We look for the strain along [110] under uniaxial stress at which Al3Mo (I4/mmm) has a Fermi velocity of 3.10 ×10⁵ m/s, within 0.02 ×10⁵ m/s. The runs use PBE in CP2K 2026.2. The search is limited to -0.8, 0, +0.8 and +1.6 %. Runs at other settings are not possible.

The first run, at −0.8 %, gives 3.34 ×10⁵ m/s. The first run used an end setting and gave a value that was too high. Only settings on one side remain. The next is 0 %, which gives 3.23 ×10⁵ m/s. A linear estimate from the last two runs points to about +0.95 %. We run the nearest setting, +0.8 %, and get 3.11 ×10⁵ m/s. This is within the tolerance, so the search ends.